The target is a band gap of 2.979 eV for Li6HS2I (C2), with a tolerance of 0.006 eV. The biaxial strain in the (001) plane is varied, and each setting is calculated with PBEsol in GPAW. Only the values -3, -1.5, 0, +1.5 and +3 % can be sampled in the calculations.

We start at 0 %. The result is 2.941 eV. This is too low. One run does not show which way to go, so a second run is made at -3 %. It gives 2.901 eV.

A linear estimate from the last two runs puts the target near +2.9 %. The closest setting is +3 %. It gives 3.016 eV. A straight line through the last two runs reaches the target at about +1.1 %. The nearest available setting is +1.5 %, which gives 2.977 eV. The result is within the tolerance, so the search stops. In total we made four runs.